# Share of Br replaced by H as a handle on the lattice parameter a of KBr (rock salt)

At which share of Br replaced by H does the lattice parameter a of KBr (rock salt) reach 6.113 Å, to within 0.050 Å? We answer this with PET-OMAD-S calculations in UPET. We can run the calculations at 0, 25, 50, 75 and 100 %, and at no other settings.

Our first run is at 25 %. It yields 6.443 Å.

The value is above the target. Since one run gives no direction, we try 50 % next, which gives 6.292 Å.

A straight line through the last two runs reaches the target at about 80 %. The nearest available setting is 75 %, which gives 6.081 Å.

The result lies within the tolerance, and the search is done after three runs.